Here we look for a biaxial strain in the (0001) plane that brings the density of GeSb4Te7 (P-3m1) to 6.18 g/cm³. The tolerance is 0.01 g/cm³. The runs use rVV10 in the unnamed plane-wave code. Only a fixed set of settings can be run: -2.4, -1.6, -0.8 and 0 %.

The first run, at 0 %, gives 6.07 g/cm³. With the value too low, we look to what we know: stretching a crystal usually lowers its density. This points to −0.8 %, which gives 6.12 g/cm³. The linear estimate from the last two runs is about −1.76 %. The nearest setting is −1.6 %. There we get 6.16 g/cm³. That step went the right way, but not far enough. The next run is at −2.4 %, further on. It gives 6.21 g/cm³. Neither −2.4 % nor −1.6 % gives a result within the tolerance. These two settings sit next to each other, and 6.18 g/cm³ lies between what they give. So there is no setting left to try. The nearest result comes from −1.6 %: 6.16 g/cm³. Joining the two results with a straight line gives about −1.92 % for the target.

All the runs above are gathered in the next table. The order is the order in which they were run.

```
strain (%)  density (g/cm³)
0                      6.07
−0.8                   6.12
−1.6                   6.16
−2.4                   6.21
```